Which of 9 sheets that contain tellurium has an ionisation energy of 4.810 eV, to within 0.020 eV? Calculations with PBE+D3 in PySCF, one candidate at a time, answer this. The crystal structures were relaxed beforehand with PBE+D3(BJ).

The band gap of each candidate is already known from earlier calculations and is listed below.

\begin{tabular}{lrr}
\hline
candidate & form & band gap (eV) \\
\hline
InTe & 3 layers & 0.74 \\
BiSbTe3 & 2 layers & 0.49 \\
BiSbTeSe2 & single layer & 0.91 \\
Bi2Te3 & single layer & 1.04 \\
Ga2TeSe & 2 layers & 1.00 \\
Sb2Te2Se & 2 layers & 0.42 \\
Sb2Te3 & single layer & 0.73 \\
GaInTe2 & single layer & 1.49 \\
Sb4Te3Se3 & single layer & 0.55 \\
\hline
\end{tabular}

In earlier work on sheets that contain tellurium, the ionisation energy has generally been higher where the band gap is larger, so we pick candidates with that in mind.

For Ga2TeSe, the first candidate, the calculated ionisation energy is 4.900 eV. This is above the target, so we move to a crystal with a smaller band gap, namely InTe (0.74 eV), which gives 4.814 eV. This is the crystal in question, found after two runs.